Goal: a volume per atom of 13.5 Å³, within 0.6 Å³. Candidates: 12 crystals that contain silicon. Method: MS1 in VASP, one candidate per run.

The candidates and their known mean atomic mass are listed here.

| candidate | structure | mean atomic mass (u) |
|---|---|---|
| Ca6SiGeO2 | P4/mmm | 37 |
| SiC | P6_3mc | 20 |
| Si3N4 | P6_3/m | 20 |
| Li2CdSiTe4 | I-42m | 83 |
| Cd2SiGeP4 | I-4 | 56 |
| SiSnAs2 | I-42d | 74 |
| SiPbAs2 | I-42d | 96 |
| Be2SiSnSb2As2 | P1 | 70 |
| Si3GeSn2N8 | Cc | 36 |
| Ca6SiSnO2 | Fm-3m | 42 |
| Nb2V2Si4As3P | I4mm | 55 |
| Ca3SiO | Pm-3m | 33 |

Earlier results for crystals that contain silicon show that a higher mean atomic mass mostly goes with a larger volume per atom. We use this to choose. The first candidate is SiC. Its volume per atom comes out as 10.4 Å³. This is too low, so we need a higher mean atomic mass. Si3GeSn2N8 has 36 u. Its result is 12.7 Å³. Linear estimate for the mean atomic mass: about 42 u. Nearest remaining candidate: Ca6SiSnO2, with 42 u. Result: 22.2 Å³. A linear estimate from the last two results gives a mean atomic mass of about 37 u. The closest remaining candidate is Ca6SiGeO2 (37 u). Its result is 21.4 Å³. Step back over the results. The rule and the values so far bound the mean atomic mass from 36 u to 37 u. No untried candidate fits inside these bounds. Best value reached: 12.7 Å³, for Si3GeSn2N8. Runs made in total: four runs.